Which isotropic strain gives KZnF3 (cubic perovskite) an energy above the undeformed crystal of 30 meV/atom, within 1 meV/atom, is determined here by calculations with PBEsol in the unnamed plane-wave code. Runs could be performed at -3, -2.4, -1.8, -1.2 and −0.6 % and at no other settings.

The search begins at −2.4 %, which gives 19 meV/atom. The value so far was too low. Since the energy rises as the crystal is deformed further, the next run moved to −3 %, which gave 30 meV/atom. That result is within the tolerance, and no further runs were needed.